A maximum zone-centre phonon frequency without LO shift target and a screen of crystals of space group Immm

Which of these 9 crystals of space group Immm has a maximum zone-centre phonon frequency without LO shift of 221.80 cm⁻¹, give or take 20.00 cm⁻¹? One candidate at a time, PET-OMat-S calculations in UPET 0.3.1 answer that.

Below is the mean atomic mass of each candidate, which is known in advance.

```
candidate  mean atomic mass (u)
Zr3Hf2N5                  70.07
V2MoN3                    39.98
MoB4                      27.84
Co2RuSi6                  43.05
HgPb2S3                  118.53
HfTi2CN2                  52.37
Pb5SeS4                  124.32
ZrNiGe2                   73.79
Ge2PbTe3                 122.54
```

Among crystals of space group Immm, a higher mean atomic mass mostly goes with a lower maximum zone-centre phonon frequency without LO shift, at least in earlier results. That is a useful guide here.

I began with Co2RuSi6 and got a maximum zone-centre phonon frequency without LO shift of 358.22 cm⁻¹. With the last result too high, Zr3Hf2N5 follows (mean atomic mass 70.07 u, which is higher), and it gives 501.84 cm⁻¹. Against expectation, Zr3Hf2N5 lands further from the target, which shows that mean atomic mass isn't the only factor. Since the result is above the target, I picked HgPb2S3, with a higher mean atomic mass of 118.53 u, and got 214.11 cm⁻¹. With that, the search is over, since this crystal meets the target within tolerance.